Biaxial strain in the (110) plane and the volume per atom of Sr2TiO4 (I4/mmm)

The aim is to find the biaxial strain in the (110) plane at which the volume per atom of Sr2TiO4 (I4/mmm) reaches 14.3 Å³, within 0.1 Å³. Calculations with PBE in VASP are used to answer this. Because the runs were restricted to -2, -1, 0, +1 and +2 %, intermediate settings are not considered here.

The first run, at 0 %, gives 13.9 Å³. Given that stretching a crystal usually gives it more volume, and that the present value is too low, the setting +2 % follows. Its result is 14.3 Å³. The result is close enough to the target value of 14.3 Å³, so the search ends after two runs.